Among 13 crystals that contain bismuth, the search is for a crystal with a mean nearest-neighbour distance of 2.276 Å, within 0.020 Å, and the candidates are taken one by one and calculated with r2SCAN+D3(BJ) using the unnamed code. The search can draw on the mean atomic mass, known for every candidate and set out in the table below.

| candidate | structure | mean atomic mass (u) |
|---|---|---|
| SiBiTe3 | R-3 | 124 |
| In4BiSb3 | I4mm | 129 |
| Bi3SbTe2Se4 | Cm | 132 |
| LiBiO2 | P-6m2 | 62 |
| In2Bi2Sb2Te9 | C2/m | 136 |
| BiSb3Te2Se4 | Cm | 115 |
| GaBiTeSe2 | R3m | 113 |
| Y2Bi2SbCl | P3m1 | 125 |
| Zn6Bi3BrCl2 | P31m | 98 |
| InBiTe2S | R3m | 122 |
| Y2Bi2AsCl | P3m1 | 118 |
| LiMgBi | half-Heusler | 80 |
| Bi2TeSeS | R3m | 131 |

For crystals that contain bismuth, earlier results indicate that a higher mean atomic mass mostly comes with a larger mean nearest-neighbour distance. This relation is used to direct the search.

1. For the first candidate, BiSb3Te2Se4, the result is 2.885 Å.
2. The result is too high, so a candidate with a lower mean atomic mass is needed, and LiBiO2, at 62 u, gives 2.269 Å.

With this result, the crystal in question is identified as the one that was sought, after two runs in total.